To find an effective electron mass of 0.202 mₑ within 0.001 mₑ among 8 sheets that contain selenium, candidates are calculated one at a time with r2SCAN+D4 in VASP. Before the calculations, each structure was relaxed with PBE+D3(BJ). Earlier calculations give the following values of band gap for the candidates.

| candidate | form | band gap (eV) |
|---|---|---|
| GaSe | single layer | 2.541 |
| InSe | single layer | 2.106 |
| Ga2In4Se5S | 2 layers | 1.521 |
| InSbSe3 | single layer | 1.004 |
| GaIn3Se4 | 2 layers | 1.465 |
| In6TeSe4S | 2 layers | 1.458 |
| In4Se3S | 2 layers | 1.517 |
| Sb4Te3Se3 | single layer | 0.895 |

Since earlier results for sheets that contain selenium show that a larger band gap mostly goes with a larger effective electron mass, the choice follows this trend. The first candidate, In4Se3S, gives 0.190 mₑ. Too low. The next candidate has a larger band gap: InSe, at 2.106 eV, gives 0.203 mₑ. This result is within tolerance of the target, so this is the crystal sought.